We search 13 crystals that contain nickel for one with a maximum atomic spin moment of 1.75 μB to within 0.10 μB, running PBEsol calculations in VASP one candidate at a time. Structural relaxation was done in a separate step with PBE, ahead of these calculations.

For each candidate, the density of states near the Fermi level is known from earlier calculations and appears below.

| candidate | DOS within 0.2 eV of the Fermi level (states/eV per atom) |
|---|---|
| CoNiCu (Imm2) | 1.24 |
| Ni3Pd (Pmmn) | 2.05 |
| MnNiSb (half-Heusler) | 0.25 |
| FeCo2Ni (Pmm2) | 0.88 |
| HfFeCo3Ni3 (P4mm) | 0.84 |
| CrNi3 (R-3m) | 1.55 |
| Fe3CoNiPt (Amm2) | 0.92 |
| TaCo2Ni (Pmm2) | 0.87 |
| CoNiPdPt (Pmmm) | 1.47 |
| TiTaNi4 (F-43m) | 1.43 |
| FeNiB2 (I-4m2) | 0.62 |
| Fe2CoNi (Cmcm) | 0.90 |
| Fe4CoNi (Amm2) | 0.96 |

We let earlier results for crystals that contain nickel guide the choice. In those, the ones with a higher density of states near the Fermi level mostly have a smaller maximum atomic spin moment. The search begins with Fe2CoNi, which gives 2.73 μB. That is too high, so the next candidate should have a higher density of states near the Fermi level: CoNiCu, with 1.24 states/eV per atom. It gives 1.69 μB. That matches the target of 1.75 μB, so this is the crystal we were looking for, found after two runs.